Among 11 crystals of space group Imm2 that contain nitrogen, a crystal with a Young's modulus of 154.0 GPa within 20.0 GPa is sought. The candidates are calculated one after another with PET-OMat-S in UPET 0.3.1. As a starting point, the formation energy of each candidate, as determined in earlier calculations, is shown below.

```json
[
  {"candidate": "VWN2", "formation energy (eV/atom)": -0.822},
  {"candidate": "Ta3NbN4", "formation energy (eV/atom)": -1.187},
  {"candidate": "HfWN2", "formation energy (eV/atom)": -0.860},
  {"candidate": "TiNb3N4", "formation energy (eV/atom)": -1.252},
  {"candidate": "HfNb2CN2", "formation energy (eV/atom)": -1.108},
  {"candidate": "AlGa2In5As2N6", "formation energy (eV/atom)": -0.061},
  {"candidate": "Bi3N5", "formation energy (eV/atom)": 1.269},
  {"candidate": "HfMoN2", "formation energy (eV/atom)": -0.977},
  {"candidate": "Al3P2N", "formation energy (eV/atom)": -0.741},
  {"candidate": "ZrHfTiN3", "formation energy (eV/atom)": -1.778},
  {"candidate": "HfCrN2", "formation energy (eV/atom)": -1.004}
]
```

In earlier results for crystals of space group Imm2 that contain nitrogen, crystals with a higher formation energy were mostly found to have a lower Young's modulus, and this was taken into account in choosing the next candidate.

The first crystal examined is Bi3N5, and its Young's modulus is 74.7 GPa. To raise the result, a crystal with a lower formation energy is selected: AlGa2In5As2N6 (-0.061 eV/atom). Its calculation yields 119.8 GPa. From a straight line through the last two points, the target is expected near a formation energy of -1.070 eV/atom. Among those remaining, HfNb2CN2 (-1.108 eV/atom) is nearest, and its calculation gives 348.1 GPa. The value is too high, and Al3P2N, having a higher formation energy of -0.741 eV/atom, is therefore examined. It gives 143.4 GPa. The target of 154.0 GPa is reached within the tolerance, and the search was completed after four runs with this crystal.